## A target effective hole mass among crystals that contain tungsten

The question is which of 8 crystals that contain tungsten reaches an effective hole mass of 1.133 mₑ, to within 0.080 mₑ. Each candidate is calculated in turn using mBJ in VASP. All structures used here had first been relaxed with r2SCAN. Values of band gap from earlier calculations are collected for all candidates in the following table.

| candidate | band gap (eV) |
|---|---|
| In6WO12 (R-3) | 4.037 |
| MgCdWGeO6 (R3) | 2.070 |
| WSnO5 (C2) | 3.374 |
| WSe3O12 (R-3) | 2.213 |
| CaWSe4 (I4_1/a) | 0.805 |
| WSeO6 (R-3) | 2.173 |
| CaWS4 (I4_1/a) | 1.393 |
| WPb3O6 (Fm-3m) | 1.210 |

Earlier results for crystals that contain tungsten show that those with a larger band gap mostly have a larger effective hole mass. This was used to guide the choice of the next candidate.

The first candidate is In6WO12, and its effective hole mass comes out as 2.551 mₑ. The value lies above the target. The next candidate, WSnO5, has a smaller band gap of 3.374 eV and gives 4.342 mₑ. The result for WSnO5 moved away from the target, against the rule of thumb, so the band gap is not all that counts. The search continues. Since the value is too high, the next candidate is CaWSe4, with a smaller band gap of 0.805 eV. Its result is 1.140 mₑ. This is within the tolerance, and the search ended after three runs with this crystal.